### Finding a target defect formation energy among point defects in crystals that contain niobium

I looked among 9 point defects in crystals that contain niobium for a defect formation energy of 2.055 eV, within 0.400 eV. The defect formation energy was calculated for one candidate after another, with PBE in VASP.

Earlier calculations give the maximum shift of a host atom of all candidates, as listed below.

```
candidate      crystal structure                                                                     defect  max. shift of a host atom (Å)
Nb2CO                      P-6m2                                           B interstitial, cell of 37 atoms                          0.074
TiTaNbC3                    I4mm                  C vacancy (next to 1 Nb, 4 Ta and 1 Ti), cell of 29 atoms                          0.096
Lu2TaNbSi4O16              P-4m2                                 Si vacancy (site 1 of 3), cell of 23 atoms                          1.227
TiNb2CN2                   P-3m1                                               Ti vacancy, cell of 23 atoms                          0.095
ZrNbC2                      R-3m                                        Nb-on-Zr antisite, cell of 28 atoms                          0.042
Ta2Nb2AsP3                    Cm                                  P vacancy (site 3 of 3), cell of 23 atoms                          0.064
LiNbO2                  P6_3/mmc  Li interstitial, +1% biaxial strain in the (0001) plane, cell of 33 atoms                          0.323
NbVO5                         Cc                                                V vacancy, cell of 27 atoms                          1.345
YNbO4                       P2_1                                           Y interstitial, cell of 25 atoms                          0.306
```

Among point defects in crystals that contain niobium, earlier results show that those with a larger maximum shift of a host atom mostly have a higher defect formation energy. I used this to guide the choice.

A first run for the C vacancy in TiTaNbC3 gives 0.394 eV.

The result lies below the target, so the next candidate was the Li interstitial in LiNbO2, with a larger maximum shift of a host atom of 0.323 Å. Its result is 2.617 eV.

A straight line through the last two results puts the target at a maximum shift of a host atom of about 0.266 Å. Of the remaining candidates, the Y interstitial in YNbO4 comes nearest, at 0.306 Å. It gives 2.502 eV.

Outcome of the search: no crystal found. Judging from the results and the rule I followed, the maximum shift of a host atom of the wanted crystal should lie between 0.096 Å and 0.306 Å, yet no remaining candidate has a value there. Closest result: the Y interstitial in YNbO4, 2.502 eV.